To find an isotopically pure lattice thermal conductivity at 300 K of 10.5 W/(m K) within 0.8 W/(m K) among 12 crystals of space group R3m, candidates are calculated one at a time with PET-MAD-S 1.6 in UPET. From earlier calculations, the candidates have the following transverse speeds of sound.

```json
[
  {"candidate": "Al7Sb6As", "transverse speed of sound (km/s)": 2.608},
  {"candidate": "Al2GaIn2As5", "transverse speed of sound (km/s)": 2.603},
  {"candidate": "ZnHgSeS", "transverse speed of sound (km/s)": 1.776},
  {"candidate": "Al2GaIn2Sb5", "transverse speed of sound (km/s)": 2.153},
  {"candidate": "Ge2SnN4", "transverse speed of sound (km/s)": 4.325},
  {"candidate": "Al5SbAsP3", "transverse speed of sound (km/s)": 3.569},
  {"candidate": "In5Sb3P2", "transverse speed of sound (km/s)": 2.038},
  {"candidate": "Al5Sb3P2", "transverse speed of sound (km/s)": 2.983},
  {"candidate": "AlIn4As2P3", "transverse speed of sound (km/s)": 2.533},
  {"candidate": "CuGeAsSe", "transverse speed of sound (km/s)": 2.367},
  {"candidate": "AlInBi2", "transverse speed of sound (km/s)": 1.794},
  {"candidate": "Ga5Sb3P2", "transverse speed of sound (km/s)": 2.617}
]
```

For crystals of space group R3m, earlier results indicate that the isotopically pure lattice thermal conductivity at 300 K is mostly higher where the transverse speed of sound is higher. This guides the choice. For the first candidate, AlIn4As2P3, the isotopically pure lattice thermal conductivity at 300 K is 19.9 W/(m K). The value exceeds the target, so ZnHgSeS, with a lower transverse speed of sound of 1.776 km/s, comes next and gives 1.8 W/(m K). A straight line through the last two results puts the target at a transverse speed of sound of about 2.140 km/s. Of those left, Al2GaIn2Sb5 (2.153 km/s) comes nearest and gives 13.9 W/(m K). A straight line through the last two points gives a transverse speed of sound of about 2.047 km/s. We take In5Sb3P2, whose transverse speed of sound of 2.038 km/s is nearest among those left, and obtain 10.4 W/(m K). This crystal matches the target of 10.5 W/(m K) within tolerance and is the one sought, found after four runs.